What strain along [0001] under uniaxial stress gives Ti (P6/mmm) a minimum optical phonon frequency of 129 cm⁻¹, within 1 cm⁻¹? HSE06 calculations in the unnamed code provide the answer. The choice is limited to -1.5, -0.75, 0, +0.75 and +1.5 %, since runs are possible only there.

The first result, at 0 %, is 121 cm⁻¹.

A second run is needed to find the direction, as the value is too low. At +0.75 % it gives 125 cm⁻¹.

A straight line through the last two runs reaches the target at about +1.50 %. The nearest available setting, +1.5 %, gives 129 cm⁻¹.

This meets the target of 129 cm⁻¹ within the tolerance after three runs.